## Data on crystals that contain barium: selection by volume per atom

Sought: a crystal among 10 crystals that contain barium whose volume per atom is 27.41 Å³, within 0.60 Å³. The volume per atom is obtained with r2SCAN+rVV10 in VASP, for one candidate at a time.

Known values of the mean atomic mass for the candidates are given in the following table.

| candidate | mean atomic mass (u) |
|---|---|
| BaSrPb2O6 (P4mm) | 73.5 |
| BaGaO2F (P4/mmm) | 51.6 |
| Ba2NbFeO6 (P4/mmm) | 51.9 |
| BaCd2As2 (P-3m1) | 102.4 |
| BaRu2As2 (I4/mmm) | 97.9 |
| BaLi2Ta2O7 (I4/mmm) | 52.1 |
| Ba2N (R-3m) | 96.2 |
| BaPd2 (cubic Laves) | 116.7 |
| BaTiO3 (P4mm) | 46.6 |
| BaSrTi2O6 (Fm-3m) | 41.7 |

A trend known from earlier results for crystals that contain barium was used: a higher mean atomic mass mostly goes with a larger volume per atom.

Ba2NbFeO6 is calculated first. A volume per atom of 13.31 Å³ is obtained. A crystal with a higher mean atomic mass is required, as the last value is too low. BaCd2As2, whose mean atomic mass is 102.4 u, yields 27.33 Å³. The target 27.41 Å³ is thereby met, so this crystal was taken as the one looked for.